Among 12 crystals that contain aluminium, which one has a Debye temperature of 607.76 K to within 20.00 K? I find out by calculating candidates one by one with PET-OMAD-S, in UPET.

Each candidate's mean atomic mass is given below. These values are known before the search starts.

| candidate | structure | mean atomic mass (u) |
|---|---|---|
| Al3Ga3WO12 | R3 | 35 |
| Ta2Al5Pt | P4/mmm | 86 |
| MgTiAl2N4 | P-6m2 | 23 |
| ScAlIn2 | P4/mmm | 75 |
| AlGa3Te2S4 | Cm | 62 |
| AlIn4N5 | R3m | 56 |
| AlGaB2N4 | R3m | 22 |
| AlBSbN | R3m | 43 |
| AlOs | CsCl type | 109 |
| AlIn4As4P | Cm | 82 |
| Al4GaIn2N7 | Imm2 | 36 |
| Sc2AlNi3 | P-3m1 | 49 |

In earlier results for crystals that contain aluminium, crystals with a higher mean atomic mass mostly had a lower Debye temperature. I rely on this when picking the next candidate.

I start with AlGaB2N4 and obtain 910.49 K. That is too high, so I turn to a crystal with a higher mean atomic mass: AlGa3Te2S4, whose mean atomic mass is 62 u. It gives 244.22 K. From the last two results, a straight line points to a mean atomic mass of about 40 u. I take AlBSbN, whose mean atomic mass of 43 u is the closest remaining, and get 510.02 K. On a straight line through the last two results the target lies at a mean atomic mass of about 36 u, so I go to Al4GaIn2N7, which comes nearest among the rest at 36 u. It yields 597.68 K. This crystal fits 607.76 K, and it ends the search after four runs.